## Target ionisation energy of Si (P6_3/mmc): determination of the thickness of a hydrogen-capped film with (0001) faces

The thickness of a hydrogen-capped film with (0001) faces is sought at which Si (P6_3/mmc) has an ionisation energy of 4.77 eV within 0.01 eV. Each run is a PBE calculation in GPAW 26.7.0. Settings other than 6.4, 9.5, 12.7 and 15.9 Å are not available.

A first run at 12.7 Å yields 4.57 eV.

The value is too low. With only one run, the direction is unknown, so 6.4 Å is tried next and gives 4.78 eV.

The target 4.77 eV is met within the tolerance, which ends the search after two runs.